The task is to find the biaxial strain in the (100) plane at which the band gap of SrTiSnPbO6 (I-4) reaches 2.847 eV, within 0.010 eV. This is answered by calculations with LDA in GPAW 26.7.0. Runs are possible at -1.5, -0.75, 0, +0.75 and +1.5 %, and at no intermediate or other setting.

The first run, at +0.75 %, gives 2.777 eV.

This value is too low. Since a single run does not show in which direction to move, a second run is made at 0 %. It gives 2.853 eV. This lies within the tolerance of the target value, and no further runs are needed.